# Screening iodine-doped crystals for a target substitution energy

The goal is a substitution energy of -0.200 eV, within 0.040 eV, among 12 iodine-doped crystals. The candidates are calculated one by one with PBEsol in VASP. From previous calculations we already know the change in volume per atom of each candidate. These values are listed here.

```
candidate  crystal structure                     defect  change in volume (%)
LiH2BrO                 Cmcm  I-doped, cell of 40 atoms                 2.700
In7Te10                  R32  I-doped, cell of 34 atoms                 0.013
CaBr2                   Pnnm  I-doped, cell of 24 atoms                 1.677
GaIn2Te3               P-3m1  I-doped, cell of 24 atoms                 1.839
Cu3AsSe4               I-42m  I-doped, cell of 32 atoms                 1.776
MgHgTeSe                 R3m  I-doped, cell of 32 atoms                 1.431
AgBiTe2                 R-3m  I-doped, cell of 28 atoms                 0.879
Ga2TeSO                 Imm2  I-doped, cell of 30 atoms                 2.021
Se                    P3_121  I-doped, cell of 27 atoms                 1.726
KCu4S3                P4/mmm  I-doped, cell of 32 atoms                 3.712
Sb4Te3Se3                P-1  I-doped, cell of 30 atoms                 2.172
ZnGeCS            I2_12_12_1  I-doped, cell of 32 atoms                 2.990
```

Earlier results for iodine-doped crystals show that those with a larger change in volume per atom mostly have a higher substitution energy, and this guides which candidate to try next. Starting with I-doped LiH2BrO, the substitution energy is 0.653 eV. The target lies below this value. The next crystal should have a smaller change in volume per atom, and I-doped MgHgTeSe, at 1.431 %, is chosen. Its result is -0.069 eV. The linear estimate from the last two results is a change in volume per atom of about 1.201 %, so we take I-doped AgBiTe2, whose change in volume per atom of 0.879 % is nearest among those left. It gives -0.194 eV. This crystal therefore fulfils the search, which ends after three runs.